# Which of the crystals that contain sodium has the wanted formation energy

Which of 16 crystals that contain sodium has a formation energy of -1.75 eV/atom, within 0.09 eV/atom? We calculate the formation energy for one candidate at a time with MACE-MPA-0 in MACE 0.3.16.

From earlier calculations, the candidates have these volumes per atom:

```
candidate	volume per atom (Å³)
K2NaNb3O9 (P3m1)	13.5
Na2Pt4Se3S3 (Cm)	22.1
NaLiNbO2 (P3m1)	13.3
NaTl (CsCl type)	29.4
NaGa2Cd (Heusler)	21.7
K3Ba2NaSn2O8 (P1)	17.9
NaLiGeTeO6 (R3)	12.5
CsNaI2 (P-3m1)	46.2
Na2ZnSe2 (Ibam)	24.5
KNa2LiO2 (I4mm)	17.3
NaLiAl2Se4 (C222_1)	26.0
NaMg14Nb (P-6m2)	22.7
Na3LiCu4O4 (Imm2)	15.0
NaLiB2O4 (I-4)	8.2
NaCuCl2 (P3m1)	24.8
NaLiSO4 (P6_3)	13.5
```

Earlier results for crystals that contain sodium link the two properties: a larger volume per atom usually means a higher formation energy. We use this to choose. Starting with KNa2LiO2, we obtain -1.34 eV/atom. This lies above the target. We move to a smaller volume per atom and pick NaLiGeTeO6 (12.5 Å³). It gives -1.72 eV/atom. This is the crystal we looked for.